Searching crystals that contain tin for a target transverse speed of sound

The task is to find which of 17 crystals that contain tin has a transverse speed of sound of 3.103 km/s, within 0.090 km/s. We calculate the transverse speed of sound for one candidate at a time with PBEsol in the unnamed code. The table below lists the mean atomic mass of each candidate, which is already known.

| candidate | structure | mean atomic mass (u) |
|---|---|---|
| Hf2SiSnO8 | I-4m2 | 52.6 |
| NiPdSn4 | P4/mmm | 106.7 |
| Si4SnC5 | I-4 | 29.1 |
| Co2SnPb3 | Fmm2 | 143.0 |
| CaCu2SnSe3S | Cm | 69.4 |
| CuAuPdSn2 | P3m1 | 120.9 |
| CsSnI3 | cubic perovskite | 126.5 |
| In2Ni3Sn | P-6m2 | 87.4 |
| LiCo2Sn | Heusler | 60.9 |
| SiGe4Sn3 | P-43m | 84.3 |
| Si3Sn | R3m | 50.7 |
| MoSnO5 | Pmc2_1 | 42.1 |
| Ba2Sn3O8 | C2/m | 58.4 |
| GeSn2TeSe3 | Cm | 96.4 |
| MgCdSn2P4 | I-4 | 62.3 |
| Si9GeSn2 | P31m | 46.9 |
| SnPbSeS | R3m | 109.2 |

Among crystals that contain tin, a higher mean atomic mass mostly goes with a lower transverse speed of sound, according to earlier results. That helps us decide which candidate to try.

Our first candidate, Si9GeSn2, gives a transverse speed of sound of 3.662 km/s. To bring the result down, we choose MgCdSn2P4, whose mean atomic mass of 62.3 u is higher. Its result is 2.585 km/s. Drawing a straight line through the last two points, we expect the target near a mean atomic mass of 54.9 u. We pick Hf2SiSnO8 (52.6 u), the nearest remaining, and get 3.050 km/s. That matches the target within the tolerance, and the search ends with this crystal.